## How to set the biaxial strain in the (001) plane so that ZrO2 (P4_2/nmc) reaches a chosen minimum direct gap

At what biaxial strain in the (001) plane does ZrO2 (P4_2/nmc) reach a minimum direct gap of 3.606 eV, to within 0.030 eV? Calculations with vdW-DF-cx in SIESTA 5.4.2 can settle this. Only the following settings are available for the runs: -2, -1, 0, +1 and +2 %.

I started at 0 %, which gives 4.011 eV. Too high, but a single run doesn't show the trend. A second run at +2 % gives 3.609 eV. The result is within the tolerance around the target, which ends the search after two runs.